Which of 8 crystals of space group R3m has a band gap of 2.799 eV, within 0.080 eV? The band gap is calculated for one candidate at a time with RPBE in ABINIT. The calculations start from structures that had been relaxed with PBEsol. For all candidates, the mean atomic mass is known in advance, as given in the following table.

```
candidate,mean atomic mass (u)
SiC,20.05
Si3Sn,50.74
Ga4AsP3,55.84
Zn2TeSe,84.33
ScZnInO4,41.31
GaAlN2,31.18
ZnAlInO4,38.74
Ga4Sb3As,89.89
```

Earlier results for crystals of space group R3m show that those with a higher mean atomic mass mostly have a smaller band gap. This tendency guides the choice among the candidates. The search begins with Zn2TeSe. Its band gap is 0.750 eV. Because this is too low, the search moves to GaAlN2, a crystal with a lower mean atomic mass of 31.18 u. Its result is 2.827 eV. This crystal is therefore the one that was sought, and the search ends after two runs.